The aim is an electron affinity of 4.09 eV for GaP (zinc blende), within 0.02 eV, by changing the thickness of a film with (110) faces. Each setting was calculated with PBE, using VASP 6.6.1. One thing to be aware of is that the setting cannot be varied freely. Runs are possible at 3.9, 7.8, 11.7 and 15.6 Å and at no other values.

I started at 15.6 Å, which gives 4.13 eV. Starting at an extreme setting has a useful consequence here: the value was too high, so every remaining candidate lies on the same side. The next run used 11.7 Å and returned 4.12 eV.

The value moved toward the target, though not far enough. Going further, to 3.9 Å, gives 3.70 eV. Now the target is caught between 3.9 Å and 11.7 Å, so 7.8 Å comes next. It gives 4.08 eV. That is close enough to 4.09 eV, so no further runs were needed.

For reference, here is every run in the order it was done.

```
thickness (Å)  electron affinity (eV)
15.6                             4.13
11.7                             4.12
3.9                              3.70
7.8                              4.08
```